# Which of the crystals of 6 elements has the wanted band gap

Using HSE06@PBE in GPAW, candidates from 13 crystals of 6 elements are calculated one after the other until one has a band gap within 0.1 eV of 3.7 eV. For the structures, a prior PBE relaxation was used. For guidance, the table gives the known mean atomic mass of every candidate.

| candidate | mean atomic mass (u) |
|---|---|
| KLiTa2Al2Bi2O12 (I4mm) | 54 |
| BaSrCaMgSi2O8 (P3m1) | 34 |
| KInBP2HO9 (P-1) | 25 |
| BaSrCaMgSn2O8 (P3m1) | 47 |
| Ba3Zn3AsPTeO14 (P3) | 46 |
| BaSrCaMgGe2O8 (P3m1) | 40 |
| Ba3Mg2HgB3O9F3 (R3) | 43 |
| Ba3Mg2ZnB3O9F3 (R3) | 36 |
| Ba3Mg2CdB3O9F3 (R3) | 38 |
| RbInBP2HO9 (P-1) | 28 |
| KLi2Ta2Nb2AgO12 (R3) | 45 |
| Bi6Sb2AsPCl2O8 (P1) | 90 |
| Ba3CaMg2B3O9F3 (R3) | 35 |

Previous data on crystals of 6 elements link a higher mean atomic mass to a smaller band gap in most cases, and that steers which candidate comes next.

1. A first calculation on KInBP2HO9 returns 6.0 eV.
2. Too high. Next is KLiTa2Al2Bi2O12, which has a higher mean atomic mass (54 u), giving 3.8 eV.

This is the crystal we were looking for, so the search stops here.